### Searching crystals of space group P3m1 for a given band gap

Which of these 10 crystals of space group P3m1 reaches a band gap of 2.863 eV, to within 0.100 eV? Candidates were calculated one by one, r2SCAN0 in VASP 6.6.1. Structures were not relaxed at this level but taken from an r2SCAN relaxation.

Known beforehand for each candidate is its mean atomic mass:

<table>
<tr><th>candidate</th><th>mean atomic mass (u)</th></tr>
<tr><td>TiSiC2</td><td>25.0</td></tr>
<tr><td>In6Sb2AsP3</td><td>91.7</td></tr>
<tr><td>Ga5InN6</td><td>45.6</td></tr>
<tr><td>YAlBN3</td><td>28.1</td></tr>
<tr><td>Al6Sb2AsP3</td><td>47.8</td></tr>
<tr><td>InB2PN2</td><td>32.6</td></tr>
<tr><td>Ga6Sb2AsP3</td><td>69.1</td></tr>
<tr><td>AlGaBN3</td><td>24.9</td></tr>
<tr><td>AlIn2N3</td><td>49.8</td></tr>
<tr><td>Al3In3PN5</td><td>43.9</td></tr>
</table>

The choice is guided by earlier results for crystals of space group P3m1, where a higher mean atomic mass mostly came with a smaller band gap.

Starting with AlGaBN3, the band gap comes out as 5.194 eV.

Too high. Moving to a higher mean atomic mass, I ran AlIn2N3 (mean atomic mass 49.8 u) and got 2.339 eV.

A linear estimate through the last two runs gives about 45.2 u in mean atomic mass. The closest candidate not yet run is Ga5InN6, at 45.6 u. It gives 2.798 eV.

This crystal meets the target within the tolerance. Total: three runs.